### Finding the pressure that gives Nb2VN3 (P-6m2) a wanted density

At which pressure does the density of Nb2VN3 (P-6m2) reach 7.855 g/cm³, within 0.020 g/cm³? This is answered with PET-OMAD-S calculations in UPET 0.3.1. The calculations are limited to 0, 4, 8 and 16 GPa, and no other settings are possible.

The first run, at 0 GPa, gives 7.750 g/cm³.

The value so far is too low. Since pressure raises the density, the next setting should lie on the side that corrects this, so the next run uses 4 GPa. It gives 7.851 g/cm³.

Since this lies within the tolerance, the setting is accepted and the search ends.